## Locating the strain along a shortest lattice vector under uniaxial stress that gives BiSbTe3 (single layer) a chosen band gap

This brief seeks the strain along a shortest lattice vector under uniaxial stress that brings the band gap of BiSbTe3 (single layer) to 0.74 eV within 0.01 eV, using PBEsol in GPAW 26.7.0. Runs can be performed only at 0, +1, +2 and +4 %.

The first run, at 0 %, gives 0.76 eV.
The search began at one end of the range, where the value came out too high. Moving to the only side left, +2 % gives 0.65 eV.
Since the results at 0 % and +2 % bracket the target, +1 % is tried next and gives 0.71 eV.
No setting meets the target. 0 % and +1 % are neighbours, and 0.74 eV lies between their results, but neither is within the tolerance. The closest is 0 %, at 0.76 eV. A straight line between the two reaches 0.74 eV at about +0.4 %.